# Pressure and the lattice parameter a of Mg3Zn3Cd2O8 (Cm)

Calculations with PBEsol in VASP are used to identify the pressure that brings the lattice parameter a of Mg3Zn3Cd2O8 (Cm) to 22.22 Å, within 0.02 Å. Only the settings 0, 3, 6 and 12 GPa are accessible to calculation.

At 0 GPa, the first run produces a value of 22.35 Å.

It is known that pressure usually shortens the lattice parameters. As the value at this stage is too high, the search proceeds to 6 GPa, which gives 22.08 Å.

Drawing a straight line through the two most recent runs gives an estimate of about 2.9 GPa. Of the available settings, 3 GPa lies nearest, and the run there gives 22.21 Å.

The result is therefore close enough to the target of 22.22 Å, and the search ends after three runs.